Screening films with (10-10) faces by ionisation energy

Using PBEsol in the unnamed code, we calculate the ionisation energy of candidates from a set of 10 films with (10-10) faces, one at a time, until one lies within 0.1 eV of 5.9 eV.

The table below lists the band gap of each candidate, taken from earlier calculations.

```
candidate,crystal structure,film,band gap (eV)
Mg2Zn3CdO6(10-10),P31m,5.0 Å,1.86
Cs5RbCl6(10-10),P-3m1,12.6 Å,3.29
AlAgO2(10-10),P6_3/mmc,7.5 Å,1.13
CdCN2(10-10),R-3m,6.1 Å,0.59
Pb2SeS(10-10),R-3m,4.9 Å,1.15
GaIn5N6(10-10),P31m,15.6 Å,0.33
ZnSnF6(10-10),R-3,6.0 Å,2.51
ZnO(10-10),wurtzite,5.6 Å,1.29
MgZnSe2(10-10),R-3m,5.5 Å,0.84
AlGa3In2N6(10-10),P31m,14.8 Å,1.24
```

Within films with (10-10) faces, earlier results link the two properties. Crystals with a larger band gap mostly have a higher ionisation energy, and we pick the next candidate with this in mind.

1. The search begins with AlGa3In2N6(10-10). Its ionisation energy is 5.5 eV.
2. We are below the target. The next crystal, ZnO(10-10), has a larger band gap (1.29 eV) and gives 5.9 eV.

This crystal meets the target of 5.9 eV within the tolerance, so we stop after two runs.